## Films that contain gallium: identification of a crystal with a specified electron affinity

The search covers 14 films that contain gallium, with the aim of finding an electron affinity of 3.97 eV (tolerance 0.04 eV). Candidates were calculated one after another with LDA in CP2K. Atomic positions and cell parameters were taken from earlier relaxations with PBEsol.

Earlier calculations give the following values of the band gap for the candidates.

| candidate | crystal structure | film | band gap (eV) |
|---|---|---|---|
| Ga4InAs2P3(010) | Cm | 4.0 Å | 1.6 |
| AlGaAsN(11-20) | P3m1 | 3.5 Å | 2.1 |
| GaInSbAs(11-20) | P3m1 | 4.3 Å | 1.4 |
| GaN(10-10) | – | 8 Å, Ga at the surface | 1.6 |
| Al2Ga2P3Cl3(100) | – | 10 Å, P at the surface | 1.2 |
| GaSb(10-10) | wurtzite | 11.2 Å | 0.4 |
| AlGaO3(0001) | R-3 | 8.8 Å | 3.7 |
| GaP(110) | zinc blende | 21.1 Å | 0.9 |
| Ga2In2BiP3(010) | Cm | 4.1 Å | 1.4 |
| AlGa2SbAs2(100) | Pmn2_1 | 4.1 Å | 1.4 |
| GaInP2(100) | Pmn2_1 | 4.0 Å | 1.9 |
| Al2Ga2InAs5(11-20) | R3m | 4.1 Å | 1.7 |
| Al2GaAs3(100) | I-4m2 | 4.0 Å | 1.8 |
| Ga5InAs6(010) | Cm | 12.2 Å | 0.8 |

Earlier results for films that contain gallium show that those with a larger band gap mostly have a smaller electron affinity. This trend guided the choice of candidates.

Starting with Al2Ga2InAs5(11-20), the electron affinity comes out as 3.77 eV. The value lies below the target. GaInSbAs(11-20), whose band gap is smaller at 1.4 eV, was calculated next and gives 3.94 eV. This crystal is the one sought, and the search ends after two runs.